## Setting the lattice thermal conductivity at 300 K of AlBN2 (R3m) by strain along [0001] under uniaxial stress

For AlBN2 (R3m), the strain along [0001] under uniaxial stress is varied until the lattice thermal conductivity at 300 K equals 36.84 W/(m K) within 0.20 W/(m K). Each run is a PET-OMAD-S calculation in UPET 0.3.1. Calculations can be carried out for -1, -0.5, 0, +0.5 and +1 % only, and at no other setting.

Run 1 at 0 %: 35.32 W/(m K). Too low. To establish the direction, the next run is at +1 %, which gives 36.97 W/(m K). This is within tolerance of the target, and the search ends.